This entry follows a search through 12 crystals that contain arsenic for a band gap of 0.32 eV, within 0.04 eV. Each candidate is calculated in turn with HSE06+D3(BJ), using VASP 6.6.1. These calculations start from structures that were relaxed with r2SCAN beforehand. We already have the mean atomic mass for all candidates, as shown here:

| candidate | structure | mean atomic mass (u) |
|---|---|---|
| Ga2InAs3 | P6_3mc | 79.84 |
| GaIn2Sb2As | Imm2 | 102.97 |
| BeSnAs2 | I-42d | 69.39 |
| Ga3Sb2As | Imm2 | 87.94 |
| AlGa2SbAs2 | Pm | 73.01 |
| In3AsPN | Cm | 77.39 |
| AlIn7Sb3As2P3 | Pm | 89.92 |
| In4As3P | Cm | 89.38 |
| AlIn4As3P2 | R3m | 77.30 |
| Si3As4 | P-43m | 54.85 |
| ZnAuAs | half-Heusler | 112.42 |
| In6Sb2As2PN | Cm | 93.94 |

Earlier results for crystals that contain arsenic show that those with a higher mean atomic mass mostly have a smaller band gap. This helps decide which candidate to try next.

Starting with ZnAuAs, we get 0.00 eV.

Since that is too low, we pick In6Sb2As2PN, whose mean atomic mass is lower at 93.94 u. Its result is 0.00 eV.

The result is below the target, so the next candidate should have a lower mean atomic mass. Ga3Sb2As, with 87.94 u, comes out at 0.74 eV.

Drawing a straight line through the last two points, the target should sit near a mean atomic mass of 91.35 u. AlIn7Sb3As2P3 is nearest among those left, with 89.92 u, and comes out at 0.45 eV.

No match this time. For the target (0.32 eV), the results and the selection rule point to a mean atomic mass somewhere between 89.92 u and 93.94 u, and none of the candidates left to try lies there. Closest so far: AlIn7Sb3As2P3, with 0.45 eV.